**Screening films that contain gallium for a target band gap**

The goal is to find, among 10 films that contain gallium, a crystal with a band gap of 0.79 eV. A deviation of 0.06 eV is accepted. The band gap of each candidate is computed separately with LDA in VASP. The table below gives the mean nearest-neighbour distance of each candidate, taken from earlier calculations.

```
candidate          crystal structure                    film  mean nearest-neighbour distance (Å)
InGaZnO4(11-20)                  R3m                   8.2 Å                               1.9266
Ga2SbAs(110)                       –  9 Å, As at the surface                               2.4996
Ga2SbP(110)                        –   9 Å, P at the surface                               2.4304
Ga3SbP2(11-20)                  P3m1                   7.9 Å                               2.3669
Ga2In2As3P(11-20)                R3m                  10.2 Å                               2.4402
GaIn2AsP2(010)                  Imm2                  18.3 Å                               2.4171
GaInAsN(11-20)                   R3m                   7.1 Å                               2.1323
Al2GaInO6(10-10)               P-3m1                   5.4 Å                               1.8529
GaIn2P3(100)                    Imm2                   4.0 Å                               2.3450
GaInO3(0001)                     R-3                  18.6 Å                               1.9699
```

Within films that contain gallium, the mean nearest-neighbour distances and band gaps from earlier results mostly move in opposite directions. A larger mean nearest-neighbour distance thus points to a smaller band gap. This guides which candidate is tried next.

Candidate one is Ga2SbAs(110). Its calculated band gap is 0.56 eV. The result falls short of the target. So we choose GaIn2AsP2(010), whose mean nearest-neighbour distance is smaller at 2.4171 Å. Its result is 0.77 eV. This crystal meets the requirement. The search ends after two runs.